At which pressure does the mean nearest-neighbour distance of BiFeO3 (R3c) reach 1.991 Å, within 0.001 Å? This was determined with PBEsol calculations in the unnamed code. Runs are restricted to 0, 2.5, 5, 7.5 and 10 GPa.

At 0 GPa, the initial value is 2.007 Å.

So far the result is too high, and pressure usually brings the atoms closer together. The search therefore moves to 2.5 GPa, where the value is 2.004 Å.

The last step went in the right direction but not far enough, so the next run is at 7.5 GPa, which gives 1.995 Å.

The linear estimate based on the last two runs is about 9.7 GPa. Running at the nearest available setting, 10 GPa, yields 1.991 Å.

Since this is within the tolerance, no further runs are needed, and the search is complete after four runs.